### Tuning the in-plane stress of As (R-3m) by biaxial strain in the (0001) plane

Calculations (rev-vdW-DF2, VASP) are used to find at which biaxial strain in the (0001) plane the in-plane stress of As (R-3m) equals 2.21 GPa, to within 0.30 GPa. The available settings are limited to -2.4, -1.2, +1.2 and +2.4 %.

Starting at +2.4 %, a value of 3.17 GPa is found. The value so far is too high. Since more stretching needs more tensile stress, the next setting was taken on the side this indicates: −1.2 %, which gave −1.73 GPa. A straight line through the last two runs reaches the target at about +1.7 %. The nearest available setting, +1.2 %, gives 1.46 GPa. The search ends without a match. +1.2 % and +2.4 % are adjacent settings whose results bracket the target of 2.21 GPa, yet both fall outside the tolerance. +1.2 % comes closest, at 1.46 GPa. Linear interpolation between them gives about +1.7 % for the target.